## The biaxial strain in the (100) plane at which HgCl2 (Pnma) attains a given minimum direct gap

The question is at which biaxial strain in the (100) plane the minimum direct gap of HgCl2 (Pnma) reaches 5.863 eV, within 0.020 eV. Calculations with evGW0@r2SCAN in VASP 6.6.1 answer it. Structural relaxation had been carried out separately, with HSE06+D3. Runs could be performed at 0, +1.5, +3 and +4.5 % and at no other settings.

Starting at 0 %, the result is 5.782 eV.

The value from the first run, made at an extreme setting, lies below the target. With the search thus confined to one side, +3 % follows and gives 6.016 eV.

A straight line through the last two runs reaches the target at about +1.0 %. The nearest available setting, +1.5 %, gives 5.874 eV.

The result meets the target of 5.863 eV within the tolerance, so the search stops here.

The following table gives all runs in the order of their execution.

| strain (%) | minimum direct gap (eV) |
|---|---|
| 0 | 5.782 |
| 3 | 6.016 |
| 1.5 | 5.874 |